# Finding the strain along [001] under uniaxial stress that gives CdTe (zinc blende) a chosen volume per atom

For CdTe (zinc blende), I searched for the strain along [001] under uniaxial stress that gives a volume per atom of 34.65 Å³ within 0.04 Å³, using calculations with Stillinger-Weber in LAMMPS. I could only run the calculations at -3, -1.5, 0, +1.5 and +3 %.

For a starting point I chose -1.5 %. This gave 34.23 Å³. The value so far was too low. Since stretching a crystal usually gives it more volume, I moved to 0 %, which gave 34.43 Å³. From a linear estimate based on the last two runs, the target should be at about +1.6 %. I ran the closest available setting, +1.5 %, and got 34.63 Å³. Since this lies within the tolerance, I took it as the final result and stopped.